The question is which pressure gives CoSi (P2_13) a Debye temperature of 660.36 K, allowing 0.90 K. It is settled by PBEsol calculations in VASP. Of all possible settings, only 0, 1.5, 3 and 4.5 GPa are covered by calculations.

The first run, at 0 GPa, gives 654.16 K. Too low a value at the very first setting, which lies at one end of the range, leaves settings on one side only. Of these, 3 GPa is tried next and gives 666.29 K. A straight line through the last two runs reaches the target at about 1.5 GPa. The nearest available setting is 1.5 GPa, which gives 660.22 K. That result meets the target of 660.36 K within the tolerance, so no further runs are needed.